## Search over pressure for a target lattice parameter a in VB2 (P6/mmm)

Goal: find the pressure at which the lattice parameter a of VB2 (P6/mmm) reaches 2.9582 Å, within 0.0020 Å. We run r2SCAN calculations in the unnamed code. The setup allows runs at 0, 5, 10 and 15 GPa and at no other settings.

The run at 0 GPa gives 2.9852 Å. We know that pressure usually shortens the lattice parameters. With the value too high, the next setting is 5 GPa, and it returns 2.9712 Å. A straight line through the last two runs reaches the target at about 9.6 GPa. The nearest available setting is 10 GPa, and it gives 2.9580 Å. That lies close enough to 2.9582 Å, and the search ends after three runs.